For Ti4TaC5 (I4/mmm), we look for the biaxial strain in the (100) plane at which the density comes to 6.89 g/cm³, allowing 0.01 g/cm³ either way. We use PET-MAD-S 1.6 in UPET for each calculation. One practical point before we go on: calculations can be done only at -0.8, 0, +0.8 and +1.6 %.

For a start, we try +0.8 %, which gives 6.81 g/cm³.

The current result is too low. We can use what we know, namely that stretching a crystal usually lowers its density, to pick 0 % as the next setting. It gives 6.89 g/cm³. That is close enough to the target of 6.89 g/cm³, so the search stops here after two runs.